### Finding the share of Ti replaced by Hf that gives Y4Ti3SnO14 (R-3m) a chosen lattice parameter c

The target is a lattice parameter c of 18.21 Å for Y4Ti3SnO14 (R-3m). A deviation of up to 0.02 Å is acceptable. We change the share of Ti replaced by Hf and calculate with MACE-MPA-0 in MACE. Only the following settings can be chosen for a run: 0, 33.3, 66.7 and 100 %.

The first run is at 0 %. It gives 17.78 Å.

A result that is too low at the outermost setting leaves only one direction open. The subsequent run therefore used 33.3 %, for which the value was 17.92 Å.

The last step went the right way. It did not go far enough. So we continue to 66.7 %, which gives 18.06 Å.

The direction was correct, but the step was too small. So we try 100 %. The result is 18.21 Å.

That is what we wanted. The target of 18.21 Å is reached within the tolerance, and the search ends after four runs.